Here is how I looked for the thickness of a film with (100) faces that brings the mean nearest-neighbour distance of ZrTi (Pmmn) to 2.9754 Å, within 0.0002 Å. All runs used EAM in LAMMPS. Only 6.1, 7.6, 9.2 and 10.7 Å are available as settings for these runs.

First I tried 10.7 Å and got 2.9788 Å. After the first result came back too high at an end of the range, the search could only go one way. 7.6 Å was next in line and returned 2.9749 Å. The target lies between the results at 7.6 Å and 10.7 Å, so I tried 9.2 Å, which lies between them. It gave 2.9755 Å. With that, the target of 2.9754 Å is met within the tolerance, and the search is done.